ZnO (wurtzite): finding the biaxial strain in the (0001) plane that gives the wanted volume per atom

To find the biaxial strain in the (0001) plane at which the volume per atom of ZnO (wurtzite) comes to 12.41 Å³, give or take 0.01 Å³, I did a series of PET-OMat-S+D3(BJ) runs in UPET. I have 0, +0.75, +1.5 and +2.25 % to choose from when setting up runs, and nothing in between.

Starting at 0 %, I get 12.13 Å³. The result so far is too low. Since stretching a crystal usually gives it more volume, I moved to +0.75 %, which gives 12.23 Å³. The linear estimate from the last two points is about +2.10 %. I ran the closest available setting, +2.25 %, and got 12.40 Å³. This lies within the tolerance, which ends the search after three runs.